## Finding the biaxial strain in the (110) plane that gives MgF2 (rutile) the wanted band gap

I searched for the biaxial strain in the (110) plane that gave MgF2 (rutile) a band gap of 11.043 eV within 0.020 eV, calculating each setting with G0W0@PBEsol in VASP. The geometries came from an earlier relaxation with r2SCAN. Only the settings 0, +1, +2 and +3 % were available for runs, so I could not check anything in between.

I started at 0 %, which gave 11.390 eV.

The result from the first run, made at an end setting, was too high. Because no setting existed past that end, the search could only continue in one direction, and +2 % gave 11.178 eV.

The last two runs, joined by a straight line, pointed to about +3.3 %. The closest setting I could use was +3 %, and it gave 11.041 eV.

That matched the target of 11.043 eV within the tolerance, so I stopped.

The table below lists every run from above, in the order it was made.

```
strain (%)	band gap (eV)
0	11.390
2	11.178
3	11.041
```